We determine the biaxial strain in the (001) plane for which the volume per atom of Cu2ZnSnSe4 (I-4) comes to 23.033 Å³, within 0.030 Å³, by a sequence of calculations with r2SCAN in VASP. At settings other than -2.25, -1.5, -0.75 and 0 %, no runs could be done.

The first run, at -2.25 %, gives 22.696 Å³. It is known that stretching a crystal usually gives it more volume. With the current value too low, the search therefore moves to -1.5 %, where the result is 22.843 Å³. Drawing a straight line through the two most recent results gives an estimate of about -0.53 %. At the nearest available setting, -0.75 %, the value is 22.982 Å³. The direction was correct, the step too small. Continuing to 0 % gives 23.120 Å³. The target of 23.033 Å³ falls between the results for -0.75 % and 0 %, two adjacent settings, and outside the tolerance of both. The result for -0.75 %, 22.982 Å³, is the closer. Connecting the two results by a straight line gives about -0.47 % as the point where the target is reached.